Which of the crystals that contain aluminium has the wanted density?

We have 12 crystals that contain aluminium and want one with a density of 7.43 g/cm³, within 0.20 g/cm³. The density is calculated for one candidate at a time, with LDA using GPAW. The table below gives the known mean atomic mass of each candidate.

| candidate | structure | mean atomic mass (u) |
|---|---|---|
| AlAgS2 | I-42d | 50 |
| AlGaPN | Cm | 35 |
| Al3Pt | Cu3Au type | 69 |
| NbAlCo2 | P4/mmm | 59 |
| Al2GaInN4 | I-4 | 37 |
| Al2GaInO6 | R3 | 33 |
| Ti4Al3 | P6/mmm | 39 |
| AlCuRh2 | P4/mmm | 74 |
| AlSb | P4_2/mnm | 74 |
| LaScAlBiO6 | R3 | 52 |
| AlCoPt | half-Heusler | 94 |
| AlP2N3 | P-3m1 | 22 |

For crystals that contain aluminium, a higher mean atomic mass has mostly gone together with a higher density in earlier results. We use this to decide which candidate to try. Our first choice is Al2GaInN4, and its density turns out to be 5.27 g/cm³. Below the target: a higher mean atomic mass is needed, and LaScAlBiO6, at 52 u, gives 7.32 g/cm³. LaScAlBiO6 meets the target with 7.32 g/cm³. The search took two runs.